### Which of the crystals of three elements has the wanted mean nearest-neighbour distance

This entry searches 9 crystals of three elements for one with a mean nearest-neighbour distance of 1.97 Å, within 0.07 Å. Candidates are calculated one by one with vdW-DF-cx+U in VASP. For every candidate, the mean atomic mass is already known. It is listed below.

| candidate | structure | mean atomic mass (u) |
|---|---|---|
| ZrMo2O8 | P-3m1 | 37.37 |
| KGdTe2 | R-3m | 112.89 |
| MgCO3 | R-3c | 16.86 |
| ZrW2O8 | P-3m1 | 53.35 |
| CaCO3 | R-3c | 20.02 |
| MgZnO2 | Cmmm | 30.42 |
| KLuTe2 | R-3m | 117.32 |
| ZnCdTe2 | R3m | 108.25 |
| ZnCdO2 | R3m | 52.45 |

In earlier data on crystals of three elements, candidates whose mean atomic mass is higher mostly also have a mean nearest-neighbour distance that is larger. The next pick relies on this.

Run 1 is ZrMo2O8. Its mean nearest-neighbour distance comes out as 1.78 Å. The result is below the target. ZnCdO2 has a higher mean atomic mass (52.45 u) and is tried next. It gives 1.97 Å. This is the one that was looked for, with the target of 1.97 Å met.